Which value of the pressure gives ZnH6C2 (P2_1/c) the required refractive index at 589 nm with excitons

We want the pressure that brings the refractive index at 589 nm with excitons of ZnH6C2 (P2_1/c) to 1.967, with a tolerance of 0.010. To find it, we run calculations with HSE06+BSE in VASP at several settings. The structures used here were relaxed beforehand with HSE06+D3. The available settings are limited to 0, 2, 4 and 8 GPa.

Our first try is at 0 GPa, and it comes out at 1.859. We began at one end of the range and got a value below the target. The search can only continue in one direction now. Trying 4 GPa gives 2.039. A straight line through the last two runs reaches the target at about 2.4 GPa. The nearest available setting is 2 GPa, and it gives 1.971. This meets the target of 1.967 within the tolerance, which took three runs in all.

All of the runs so far are collected in the following table, listed in the order they were made.

| pressure (GPa) | refractive index at 589 nm, with excitons |
|---|---|
| 0 | 1.859 |
| 4 | 2.039 |
| 2 | 1.971 |